Setting the volume per atom of TiRu (CsCl type) by adjusting the biaxial strain in the (001) plane

The question here is at which biaxial strain in the (001) plane the volume per atom of TiRu (CsCl type) reaches 14.512 Å³, to within 0.020 Å³. We answer it with PBE calculations in CP2K. The runs are restricted to -2.4, -1.6, -0.8 and 0 %. No other settings can be used.

The search begins with a run at 0 %, giving 14.691 Å³.

As stretching a crystal usually gives it more volume, and the result so far is too high, -0.8 % is tried next. It yields 14.524 Å³.

That is within the tolerance, and the search is complete.